**Screening crystals that contain hafnium for a wanted band gap**

Among 10 crystals that contain hafnium, one with a band gap of 0.76 eV (tolerance 0.10 eV) is sought. Each candidate is calculated in turn with LDA in Quantum ESPRESSO 7.5. Each structure was first relaxed with PBE. Already available for all candidates is the mean atomic mass:

```json
[
  {"candidate": "HfSiC2 (P3m1)", "mean atomic mass (u)": 57.6},
  {"candidate": "Hf3N2 (R3m)", "mean atomic mass (u)": 112.7},
  {"candidate": "HfTiO4 (P2_1)", "mean atomic mass (u)": 48.4},
  {"candidate": "Hf2AsClO2 (P2_1)", "mean atomic mass (u)": 83.2},
  {"candidate": "HfNbC2 (P-6m2)", "mean atomic mass (u)": 73.9},
  {"candidate": "Sr2Hf3PbO9 (P4/mmm)", "mean atomic mass (u)": 70.8},
  {"candidate": "HfGe2SnO8 (Cm)", "mean atomic mass (u)": 47.5},
  {"candidate": "Hf3Nb3Al2C4 (P-3m1)", "mean atomic mass (u)": 76.3},
  {"candidate": "HfWO4 (P4/mmm)", "mean atomic mass (u)": 71.1},
  {"candidate": "HfNbC2 (P4/mmm)", "mean atomic mass (u)": 73.9}
]
```

Among crystals that contain hafnium, a higher mean atomic mass has mostly gone with a smaller band gap in earlier results, and the choice follows this.

First: Hf3Nb3Al2C4, giving 0.00 eV. Too low, hence HfSiC2, with mean atomic mass 57.6 u, which is lower. It gives 0.70 eV. The result meets 0.76 eV within the tolerance, and this crystal is the one looked for.